At which pressure does the lattice parameter c of LiInO (P4/mmm) reach 4.460 Å, within 0.005 Å? PW91 calculations in GPAW 26.7.0 answer this. The entries for this crystal cover 0, 2.5, 5, 7.5 and 10 GPa and no other settings.

The search begins at 0 GPa with a result of 4.513 Å. The last result is too high. As pressure usually shortens the lattice parameters, the next candidate is 2.5 GPa, whose run gives 4.485 Å. The last two results, joined by a straight line, point to about 4.7 GPa. At 5 GPa, the nearest setting, the result is 4.459 Å. This is within the tolerance of the target, and the search ends after three runs.